Which of 15 crystals of three elements has a Debye temperature of 169 K, within 10 K? I calculate the Debye temperature with SevenNet-0 in SevenNet 0.13.0, one candidate at a time.

The table below lists the mean nearest-neighbour distance of each candidate, taken from earlier calculations.

<table>
<tr><th>candidate</th><th>mean nearest-neighbour distance (Å)</th></tr>
<tr><td>ZnSnO3 (R3c)</td><td>2.04</td></tr>
<tr><td>Li4NiF7 (F-43m)</td><td>1.88</td></tr>
<tr><td>YScN2 (P4/nmm)</td><td>2.27</td></tr>
<tr><td>HfTaO4 (P4/mmm)</td><td>2.18</td></tr>
<tr><td>Sr2ClF3 (R3m)</td><td>2.54</td></tr>
<tr><td>Co2Rh3Ru7 (P-62m)</td><td>2.61</td></tr>
<tr><td>ZnSiN2 (R3m)</td><td>1.80</td></tr>
<tr><td>TiMoSi (P-62m)</td><td>2.57</td></tr>
<tr><td>YNbO4 (Cmmm)</td><td>2.05</td></tr>
<tr><td>Ni3Sn2Bi2 (Cm)</td><td>2.64</td></tr>
<tr><td>TiWSi2 (Pmc2_1)</td><td>2.53</td></tr>
<tr><td>Co6WMo (P4/mmm)</td><td>2.54</td></tr>
<tr><td>Ni3SeO6 (R3)</td><td>1.91</td></tr>
<tr><td>GeSnO4 (Pmmm)</td><td>1.97</td></tr>
<tr><td>In3SbO6 (R3)</td><td>2.18</td></tr>
</table>

Earlier results for crystals of three elements show that those with a larger mean nearest-neighbour distance mostly have a lower Debye temperature. I use this to choose the next candidate. For YNbO4, the first candidate, I get a Debye temperature of 470 K. I need a lower value, so I go to a crystal with a larger mean nearest-neighbour distance. For Ni3Sn2Bi2, with 2.64 Å, I get 168 K. It matches the target of 169 K within the tolerance, so this is the crystal I was looking for.